### Identifying a crystal with a specified Young's modulus among crystals that contain tellurium

We sought the crystal among 13 crystals that contain tellurium whose Young's modulus is 84.66 GPa, within 2.00 GPa. The Young's modulus was calculated for one candidate at a time with Stillinger-Weber in LAMMPS. For each candidate, the mean nearest-neighbour distance has been calculated previously. The values are collected below.

| candidate | mean nearest-neighbour distance (Å) |
|---|---|
| Zn3TeSeS (Imm2) | 2.457 |
| ZnCd5Te3Se3 (Cm) | 2.634 |
| Zn3CdTeS3 (P3m1) | 2.418 |
| Zn6TeSeS4 (P3m1) | 2.387 |
| ZnCdHg3Te4Se (Cm) | 2.674 |
| Hg6TeS5 (P31m) | 2.555 |
| ZnHg7Te5Se3 (R3m) | 2.683 |
| Zn2Cd4Te3S3 (C2) | 2.531 |
| ZnTe (wurtzite) | 2.642 |
| Cd2TeS (P3m1) | 2.599 |
| Cd8Te6SeS (Cm) | 2.688 |
| ZnCd3Te3S (R3m) | 2.568 |
| Zn2Cd4Te4SeS (C2) | 2.615 |

Earlier results for crystals that contain tellurium show that those with a larger mean nearest-neighbour distance mostly have a lower Young's modulus. This trend guides the choice of candidates.

ZnHg7Te5Se3 was calculated first and gave a Young's modulus of 43.86 GPa. The last result fell short of the target. We therefore moved to a smaller mean nearest-neighbour distance and calculated Zn3TeSeS (2.457 Å), obtaining 91.11 GPa. With the result above the target, we turned to Zn2Cd4Te3S3, whose mean nearest-neighbour distance of 2.531 Å is larger. It yielded 73.29 GPa. After three runs, no candidate met the search criterion. The values obtained, together with the selection rule, place the mean nearest-neighbour distance of the sought crystal between 2.457 Å and 2.531 Å. No remaining untested crystal has a mean nearest-neighbour distance in that range. The nearest value, 91.11 GPa, was obtained for Zn3TeSeS.